Which of 10 crystals that contain cadmium has a minimum optical phonon frequency of 61 cm⁻¹, within 2 cm⁻¹? The minimum optical phonon frequency is calculated with PET-OMAD-S in UPET, one candidate at a time. Below is the volume per atom of each candidate, taken from earlier calculations.

| candidate | volume per atom (Å³) |
|---|---|
| Cd4HgTe3Se2 (Imm2) | 31.8 |
| Zn3CdS4 (Cm) | 20.5 |
| Cd2TeSe (R-3m) | 24.6 |
| CdSnO3 (R-3) | 13.0 |
| ZnCd3Te4 (P-4m2) | 32.6 |
| CdCu2SnSe4 (I-42m) | 24.0 |
| Cd3Ni3Au2 (Pmmm) | 15.1 |
| Zn2CdHg3Se3S3 (P31m) | 24.7 |
| RbCdCl3 (cubic perovskite) | 27.7 |
| Cd4HgS5 (P6_3mc) | 24.9 |

For crystals that contain cadmium, earlier results link the volume per atom to the minimum optical phonon frequency: where the volume per atom is larger, the minimum optical phonon frequency is mostly lower. The choice of candidates follows this.

The first candidate is CdSnO3, with a minimum optical phonon frequency of 101 cm⁻¹. The target lies below this value, so CdCu2SnSe4, at a larger volume per atom of 24.0 Å³, is calculated next: 46 cm⁻¹. A linear estimate from the last two results gives a volume per atom of about 21.0 Å³. Of the remaining candidates, Zn3CdS4 (20.5 Å³) is closest. It yields 51 cm⁻¹. The last two results, joined by a straight line, point to a volume per atom of about 13.5 Å³. Cd3Ni3Au2, at 15.1 Å³, is the closest left and gives 61 cm⁻¹. This crystal meets the target of 61 cm⁻¹, so the search stops here.